To determine at which share of Al replaced by Ga the lattice parameter a of SrAlSiH (P3m1) comes to 4.213 Å (within 0.002 Å), we performed a series of PET-OMat-S calculations with UPET. Runs can be carried out only at 0, 25, 50, 75 and 100 %, with no intermediate settings.

At 25 %, the initial run returns 4.235 Å.

This exceeds the target, so a second run at 0 % was needed to see which way to proceed, and it gives 4.245 Å.

A straight line through the last two runs reaches the target at about 80 %. The nearest available setting is 75 %, which gives 4.213 Å.

This agrees with the target of 4.213 Å within the tolerance, and the search therefore ends here.